For NiPtSiGe (Pm), the pressure is sought at which the mean nearest-neighbour distance equals 2.360 Å to within 0.002 Å. The runs were made in CP2K 2026.2 with PBEsol. Only the settings 0, 2.5, 5 and 7.5 GPa are available for the runs.

A first run was made at 0 GPa, giving 2.365 Å.

Because pressure usually brings the atoms closer together, a value that is too high indicates on which side the next setting should lie. The run is therefore made with 2.5 GPa. It gives 2.356 Å.

The target of 2.360 Å lies between the results for 0 GPa and 2.5 GPa, which are neighbouring settings, but neither result is within the tolerance. The closest result, 2.356 Å, is obtained with 2.5 GPa. A straight line between the two results reaches the target at about 1.4 GPa.